## Finding the biaxial strain in the (001) plane that gives WO3 (P2_1/c) a chosen minimum direct gap

We want the minimum direct gap of WO3 (P2_1/c) to come to 1.322 eV, give or take 0.020 eV, by changing the biaxial strain in the (001) plane. Each run is a calculation with PBE in VASP. Only the following settings are available for runs: 0, +1.5, +3 and +4.5 %.

The run at 0 % comes first and gives 1.208 eV.

An initial calculation at the limit of the range gave a value below the target. Only settings in one direction are therefore left, and +3 % follows with 1.334 eV.

Since this is within the tolerance, the search is finished after two runs.